# Finding the pressure that gives ZrGe2SnO6 (R3m) a desired maximum zone-centre phonon frequency without LO shift

We want to find the pressure at which ZrGe2SnO6 (R3m) has a maximum zone-centre phonon frequency without LO shift of 799.6 cm⁻¹, to within 4.0 cm⁻¹, using PBEsol calculations in VASP. Calculations are available only at the following settings: 0, 3, 6 and 9 GPa.

The first run, at 0 GPa, gives 774.0 cm⁻¹. The opening run was placed at the edge of the range of settings. Its result fell short of the target, which leaves only the settings on one side to explore. Moving to 3 GPa gives 801.4 cm⁻¹. Since this agrees with 799.6 cm⁻¹ within the tolerance, the search is complete after two runs. Exactly 799.6 cm⁻¹ would correspond, by interpolation between the runs, to about 2.80 GPa.